The thickness of a film with (001) faces that gives NiSi (Pnma) a chosen work function

At what thickness of a film with (001) faces does the work function of NiSi (Pnma) come to 4.51 eV, within a tolerance of 0.01 eV? Calculations with LDA in CP2K 2026.2 are used to find out. The geometries are taken from an earlier relaxation carried out with r2SCAN. For this question the available runs cover 5.5, 8.3, 11 and 13.8 Å only.

Starting at 11 Å, the calculation gives 4.53 eV. This is too high, and since a single run does not show which way to go, a second one is made at 8.3 Å, giving 4.51 eV. The result lies within the allowed deviation from the target, so the search ends after two runs.